At which strain along [11-20] under uniaxial stress does the mean nearest-neighbour distance of WSe2 (P6_3/mmc) reach 2.526 Å, within 0.001 Å? Calculations with CHGNet 0.3.0+D3(BJ) in the chgnet package should answer this. Calculations can be done at 0, +1, +2 and +3 % and at no other setting.

At +2 %, the result is 2.529 Å. The value is above the target. To see which way the setting acts, we try +1 % and get 2.534 Å. The last two runs, joined by a straight line, point to about +2.6 %. So the next run is at +3 %, the nearest setting available, and it gives 2.525 Å. This meets the target, and we stop.